The question addressed is at which pressure the band gap of AlGaIn2O6 (R3) reaches 2.139 eV, within 0.020 eV. This is answered by PBE calculations in CP2K 2026.2. For this question, results can be obtained at 0, 2.5, 5, 7.5 and 10 GPa only.

A first run was made at 0 GPa, giving 1.921 eV. Since the first run, at an extreme setting, gave a value that was too low, the settings on one side only are left. The next run is made with 5 GPa, giving 2.101 eV. The direction of the last step was correct, but it did not go far enough. At 10 GPa, further on, 2.251 eV was obtained. The target lies between the results at 5 GPa and 10 GPa, so 7.5 GPa was tried next. It gave 2.178 eV. The search is concluded without a suitable setting being found. The target, 2.139 eV, falls between the results for 5 GPa and 7.5 GPa, but both lie outside the tolerance. The best result is 2.101 eV, obtained with 5 GPa, and the target would be reached at about 6.2 GPa by linear interpolation.

The runs reported so far are collected in the following table, in the order in which they were made.

| pressure (GPa) | band gap (eV) |
|---|---|
| 0 | 1.921 |
| 5 | 2.101 |
| 10 | 2.251 |
| 7.5 | 2.178 |